**Finding the strain along [100] under uniaxial stress that gives HfSi2N4 (Cc) the wanted mean nearest-neighbour distance**

At which strain along [100] under uniaxial stress does HfSi2N4 (Cc) have a mean nearest-neighbour distance of 1.766 Å? We accept a deviation of 0.001 Å. The calculations use PBE in the unnamed code. Only the settings -3.6, -2.4, -1.2 and 0 % can be used for the runs.

At 0 %, the first run gives 1.769 Å.
The value so far is too high. Since stretching a crystal usually moves its atoms apart, we move to -2.4 %. It gives 1.762 Å.
A linear estimate from the last two runs gives about -1.0 %. The nearest setting available is -1.2 %. There we get 1.766 Å.
We are close enough to 1.766 Å now, so we stop. In total we made three runs.